At what pressure does the shortest interatomic distance of AgCl (rock salt) reach 2.83 Å, within 0.01 Å? Calculations with PBE in the unnamed plane-wave code answer this question. The settings open to calculation are -2, -1, 0, 0.9, 2.1, 4.5, 9, 15, 22.5 and 30 GPa.

The search starts at 0 GPa, where the value is 2.81 Å. The value so far is too low. It is known that pressure usually brings the atoms closer together. The next setting is therefore -1 GPa, on the side this points to. It gives 2.83 Å. This value is close enough to the target of 2.83 Å. No further run is needed.